**Locating a prescribed lattice thermal conductivity at 300 K among crystals of space group R3m**

This section reports on a search among 13 crystals of space group R3m for one with a lattice thermal conductivity at 300 K of 7.58 W/(m K), with a tolerance of 1.00 W/(m K). Each candidate is calculated in turn with PET-OMAD-S in UPET. For each candidate, the transverse speed of sound has been determined in earlier calculations. These values are as follows.

| candidate | transverse speed of sound (km/s) |
|---|---|
| Al5Sb4As | 2.667 |
| AlIn4N5 | 2.939 |
| Ga5Sb4As | 2.219 |
| In5Sb4As | 1.911 |
| Ga3In2Sb5 | 2.002 |
| AlGa3InP5 | 3.171 |
| Mg2BeCd2Te5 | 1.681 |
| AlTlAsP | 2.279 |
| YSc3InN5 | 4.667 |
| Mg2ZnCd2Te5 | 1.619 |
| AlGa3InSb5 | 2.148 |
| GeSe | 2.149 |
| AlGa2In2Sb5 | 2.070 |

Among crystals of space group R3m, earlier results indicate that a higher transverse speed of sound mostly goes with a higher lattice thermal conductivity at 300 K. The selection of candidates is guided accordingly.

The search started from AlGa2In2Sb5, for which the calculated lattice thermal conductivity at 300 K is 9.27 W/(m K). The last result is too high, so a crystal with a lower transverse speed of sound was taken next: Ga3In2Sb5, with a transverse speed of sound of 2.002 km/s. It gave 8.01 W/(m K). The search ends with Ga3In2Sb5, whose value of 8.01 W/(m K) satisfies the target of 7.58 W/(m K). In total, two runs were required.